Which of 11 crystals of space group Fmm2 has a mean nearest-neighbour distance of 2.346 Å, to within 0.020 Å? The mean nearest-neighbour distance is obtained candidate by candidate from PBEsol calculations in VASP 6.6.1.

Already known for all candidates is the mean atomic mass, shown in the table below.

<table>
<tr><th>candidate</th><th>mean atomic mass (u)</th></tr>
<tr><td>Ga2Ag2SeS3</td><td>66</td></tr>
<tr><td>ZnCu2GeSe2S2</td><td>61</td></tr>
<tr><td>TaNb7N8</td><td>59</td></tr>
<tr><td>Co5Cu3</td><td>61</td></tr>
<tr><td>Y3GeN3O2</td><td>46</td></tr>
<tr><td>ZrTa3Si2</td><td>115</td></tr>
<tr><td>Al2Ga2Bi3As</td><td>112</td></tr>
<tr><td>Na4Ag3AuTe2Se2</td><td>85</td></tr>
<tr><td>La3Fe4Ru4B6</td><td>65</td></tr>
<tr><td>Ga6Cu2As3PTe4</td><td>82</td></tr>
<tr><td>Cs2AgAuBr5Cl</td><td>101</td></tr>
</table>

Among crystals of space group Fmm2, a higher mean atomic mass has in earlier results mostly gone together with a larger mean nearest-neighbour distance, and the selection follows this relation.

Ga6Cu2As3PTe4 is taken first and gives 2.463 Å.

Since the result is too high, Ga2Ag2SeS3 is chosen next for its lower mean atomic mass (66 u). Its calculation yields 2.360 Å.

With its result inside the tolerance, this crystal is the one sought, and no further candidates are examined.